**Screening crystals that contain lithium for a given elastic constant C12**

Which of 10 crystals that contain lithium has an elastic constant C12 of 26.6 GPa, within 3.0 GPa? The elastic constant C12 is calculated for one candidate at a time with PET-MAD-S 1.6 in UPET 0.3.1. Earlier calculations give the volume per atom of each candidate:

```
candidate	volume per atom (Å³)
NaLiCo2O4 (R-3m)	8.630
LiAg (CsCl type)	15.607
LiGaS2 (I-42d)	19.997
Li2ZnSiS4 (I-4)	19.349
LiZnSb (half-Heusler)	21.150
LiCuIBr (R3m)	26.348
Li3AuBr4 (I4/mmm)	22.132
LiTl (Fd-3m)	21.931
Li2Pt3SN8 (R-3m)	10.737
LiHg (CsCl type)	17.916
```

For crystals that contain lithium, previous calculations show a trend: as the volume per atom rises, the elastic constant C12 mostly falls. A larger volume per atom therefore suggests a lower elastic constant C12. First comes LiGaS2, whose elastic constant C12 is 30.5 GPa. Since the value exceeds the target, LiZnSb follows, with a larger volume per atom of 21.150 Å³. It yields 28.3 GPa. That settles the search: this crystal is the one wanted.